The mean nearest-neighbour distance of BP (wurtzite) was calculated with UPET at the PET-MAD-S 1.6 level for several values of the pressure, until a value of 1.930 Å was reached within 0.002 Å. Only the settings 0, 2.5, 5, 7.5 and 10 GPa could be sampled in the calculations.

The search was started at 0 GPa, where 1.963 Å was found. The value obtained so far was too high. Since pressure usually brings the atoms closer together, the search moved to 5 GPa, which gave 1.945 Å. From a straight line through the two most recent points, the target is expected at about 9.2 GPa. The run at 10 GPa, the nearest available setting, yielded 1.929 Å. This result agrees with the target within the tolerance, so that no further runs were required.